For Cu5W (P6_322), the aim was to find the pressure at which the volume per atom reaches 12.020 Å³, to within 0.030 Å³. The calculations were made with WC in GPAW 26.7.0. As it stands, we can compute results at 0, 3, 6, 9 and 12 GPa and at no other settings.

The calculation at 0 GPa, the first of the series, gave 12.311 Å³. It is known that pressure lowers the volume per atom. As the value was too high, the next run used 3 GPa, and the result was 12.125 Å³.

A linear estimate from the last two runs places the target at about 4.7 GPa. I ran the nearest available setting, 6 GPa, and obtained 11.955 Å³. I was not able to find a setting that reaches the target. The results for 3 GPa and 6 GPa, which are adjacent among the available settings, bracket 12.020 Å³ without either being within the tolerance. The closest result is that of 6 GPa, 11.955 Å³. On a straight line between the two, the target would be reached at about 4.9 GPa.